**Searching crystals of space group P-43m for a given Young's modulus**

I have 10 crystals of space group P-43m to choose from and want one with a Young's modulus of 251.65 GPa, within 5.00 GPa. The Young's modulus is calculated with MACE-MPA-0 in MACE 0.3.16, candidate by candidate.

Earlier calculations give the mean nearest-neighbour distance of each candidate, listed in the table below.

| candidate | mean nearest-neighbour distance (Å) |
|---|---|
| Si7Ge | 2.3758 |
| Sc4PdPt3Sb4 | 2.7491 |
| GaIn3Sb4 | 2.7635 |
| Na3LiI4 | 2.9374 |
| GeSn3Pb4 | 2.8423 |
| Al4Sb3As | 2.5791 |
| Na3LiBr4 | 2.7023 |
| Al3InN4 | 1.9510 |
| Na3LiCl4 | 2.5530 |
| NaLi4Ag3S4 | 2.6243 |

Earlier results on crystals of space group P-43m link a larger mean nearest-neighbour distance to a lower Young's modulus in most cases, and I rely on that when picking candidates.

My first calculation is for GaIn3Sb4, and it gives 49.83 GPa.

That is too low, so I turn to a crystal with a smaller mean nearest-neighbour distance: Al3InN4, whose mean nearest-neighbour distance is 1.9510 Å. It gives 251.89 GPa.

That matches the target of 251.65 GPa, and I stop after two runs.